### Locating the strain along [11-20] under uniaxial stress at which FeBr2 (CdI2 type) attains a given volume per atom

The strain along [11-20] under uniaxial stress at which the volume per atom of FeBr2 (CdI2 type) attains 24.157 Å³, within 0.010 Å³, was located by means of rev-vdW-DF2 calculations in VASP 6.6.1. Runs are available at -1, -0.5, 0, +0.5 and +1 % and at no other settings.

We began at 0 %, which yielded 24.212 Å³.

The current result was too high, and given that stretching a crystal usually gives it more volume, the appropriate next setting was -0.5 %. This run returned 24.152 Å³.

The result is within the tolerance, and no further runs were needed. In total the search took two runs.